For Fe5Co2 (Fmmm), the biaxial strain in the (001) plane giving a volume per atom of 11.692 Å³ (within 0.040 Å³) is determined by PBE calculations in the unnamed plane-wave code. Only the settings -2.4, -1.2, 0, +1.2 and +2.4 % are accessible to the calculations.

The run at -1.2 % comes first and gives 11.316 Å³. As the value is too low and stretching a crystal usually gives it more volume, the next run uses 0 %. The result is 11.497 Å³. By linear estimate from the last two runs, the target lies at about +1.3 %. The run at +1.2 %, the nearest setting available, gives 11.671 Å³. The result meets the target of 11.692 Å³ within tolerance, so the search stops here, after three runs.